**Tuning the mean nearest-neighbour distance of GaInSbN (R3m) by thickness of a film with (11-20) faces**

The aim is to find the thickness of a film with (11-20) faces that brings the mean nearest-neighbour distance of GaInSbN (R3m) to 2.166 Å, within 0.002 Å. Each run is a PET-OMat-S calculation in UPET 0.3.1. For reference, the available settings are 3.9, 5.8, 7.8 and 9.7 Å, and no others.

We begin at 9.7 Å, which gives 2.175 Å. A value above the target at the outermost setting leaves settings on one side only. The next, 5.8 Å, yields 2.160 Å. With the target bracketed by 5.8 Å and 9.7 Å, the next setting is 7.8 Å. It yields 2.166 Å. With this, the target of 2.166 Å is reached within the tolerance, and no further runs are needed.

Each run mentioned above is listed here, from first to last.

```
thickness (Å)  mean nearest-neighbour distance (Å)
9.7                                          2.175
5.8                                          2.160
7.8                                          2.166
```